## Selecting from crystals that contain gallium a crystal of given Debye temperature

The task is to find one of 11 crystals that contain gallium whose Debye temperature is 545.83 K, within 20.00 K. The Debye temperature is obtained from calculations with r2SCAN in the unnamed plane-wave code, made for a single candidate at a time.

The mean atomic mass is already known for every candidate and is listed in the table below.

```
candidate,structure,mean atomic mass (u)
GaInP2,R3m,61.62
AlGaO3,R3c,28.94
LaYGa2O6,P4/mmm,46.33
ScGaSiGeO7,P1,29.76
Al2GaN3,P3m1,27.62
AlGaInN3,P6_3mc,42.26
Ga3InN4,P3m1,47.50
Sc2AlGaO6,R3,28.26
Ga2Au,antifluorite,112.14
Ga2InSbAs2,P3m1,87.64
MgGaInTe4,I-4,102.75
```

Earlier results for crystals that contain gallium show that those with a higher mean atomic mass mostly have a lower Debye temperature. This guides the choice among the candidates. The search starts with ScGaSiGeO7, and the result is 569.72 K. To bring the result down, a crystal with a higher mean atomic mass is chosen, namely AlGaInN3 at 42.26 u, and it yields 569.10 K. Since the result exceeds the target, we turn to a higher mean atomic mass and take LaYGa2O6, with 46.33 u, which gives 602.96 K. The result for LaYGa2O6 departs from the target, against the rule of thumb, which makes clear that the mean atomic mass is not all that counts. The search proceeds nonetheless. Since the result exceeds the target, we turn to a higher mean atomic mass and take Ga3InN4, with 47.50 u, which gives 541.89 K. The value lies within the tolerance, so this is the crystal the search was meant to find.